# Finding the shear strain between [010] and [001] that gives NbWCN (Pmm2) the mean nearest-neighbour distance we want

We want the shear strain between [010] and [001] at which the mean nearest-neighbour distance of NbWCN (Pmm2) reaches 2.1911 Å, within 0.0009 Å, and we find it with PBE calculations in VASP. We can only run calculations at 0, +2.25, +4.5 and +6.75 %, so those are the settings we have to work with.

At 0 %, our first calculation gives 2.1984 Å.

Starting at an end of the range, we get a value that is too high. That leaves one direction to search in. +2.25 % comes next and gives 2.1936 Å.

We move in the right direction, just not far enough. Next comes +4.5 %, and it gives 2.1891 Å.

No setting does the job. The neighbours +2.25 % and +4.5 % bracket 2.1911 Å, but both miss the tolerance. Of the two, +4.5 % gets nearest, with 2.1891 Å. Interpolating linearly between them, we would hit 2.1911 Å at about +3.5 %.

Below, the runs appear in the order we made them, each one as described above.

```
strain (%)  mean nearest-neighbour distance (Å)
0                                        2.1984
2.25                                     2.1936
4.5                                      2.1891
```